Among 13 crystals of space group P31m, we look for a transverse speed of sound of 1.48 km/s within 0.10 km/s. Candidates are run one after another with PET-OMat-S+D3(BJ) in UPET.

For each candidate, the volume per atom from earlier calculations is as follows.

```
candidate,volume per atom (Å³)
Zn6TeS5,20.76
Zr2TiZn3N6,11.72
B6SbP5,12.32
Cd6TeS5,26.61
Cd6TeSe2S3,27.83
Cd6Te5Se,33.64
MgZn3Hg2Se6,25.33
Mg3Si2SnN6,11.70
AlGa9In2N12,12.07
Al3In3SbAs3P2,25.46
MgZn3Be2Se6,20.98
MgSn2I3Br3,34.61
Mg3SiSn2N6,12.81
```

Among crystals of space group P31m, a larger volume per atom has mostly gone with a lower transverse speed of sound in earlier results, and the search uses this as a guide. A first run on Cd6TeSe2S3 yields 1.61 km/s. The value lies above the target. Next is Cd6Te5Se, whose volume per atom of 33.64 Å³ is larger, and it gives 1.46 km/s. With this result, the crystal that was looked for is found after two runs.